Setting the in-plane stress of Na2LiSbO4 (P-6m2) by biaxial strain in the (0001) plane

The aim here is to find the biaxial strain in the (0001) plane at which Na2LiSbO4 (P-6m2) has an in-plane stress of -1.749 GPa, give or take 0.200 GPa. Each run uses PBE in Quantum ESPRESSO. Runs can be done only at -1, -0.5, +0.5 and +1 %, and at no other settings.

First up is +0.5 %, giving 0.798 GPa. The value so far is too high. Since more stretching needs more tensile stress, the next run uses -0.5 %, which gives -0.869 GPa. A linear estimate from the last two runs points to about -1.03 %. The closest setting we can use is -1 %, and it gives -1.774 GPa. With -1.774 GPa at -1 %, the target of -1.749 GPa is met, after three runs.